Find the strain along [100] under uniaxial stress for which the density of TiTa5C6 (Cmmm) is 13.07 g/cm³, to within 0.01 g/cm³. The density comes from PBEsol calculations in Quantum ESPRESSO. The available settings are -1.5, -0.75, 0, +0.75 and +1.5 %. There are no runs at any other setting.

The first run is at 0 % and gives 13.15 g/cm³. We know that stretching a crystal usually lowers its density. With the current value too high, that points to +0.75 %, and the run there gives 13.08 g/cm³. That meets the target of 13.07 g/cm³ within the tolerance, which ends the search.